Search over share of Te replaced by S for a wanted mean nearest-neighbour distance of LaTe (rock salt)

What share of Te replaced by S brings the mean nearest-neighbour distance of LaTe (rock salt) to 3.2566 Å, within 0.0200 Å? This was settled by calculations with r2SCAN, using VASP. Runs can only be carried out at the following settings: 0, 33.3, 66.7 and 100 %.

The search was started at 100 %, where 2.9402 Å was obtained. Since the first run already used an extreme setting and its value came out too low, the search could only continue in one direction. The next run was made at 33.3 %, which gave 2.9965 Å. The direction was right but the step too short, so the search went on to 0 %, which gave 3.2449 Å. The tolerance is met by this value, so the search was concluded.

For reference, the runs are collected in the table below, in order of execution.

\begin{tabular}{lr}
\hline
share replaced (\%) & mean nearest-neighbour distance (Å) \\
\hline
100 & 2.9402 \\
33.3 & 2.9965 \\
0 & 3.2449 \\
\hline
\end{tabular}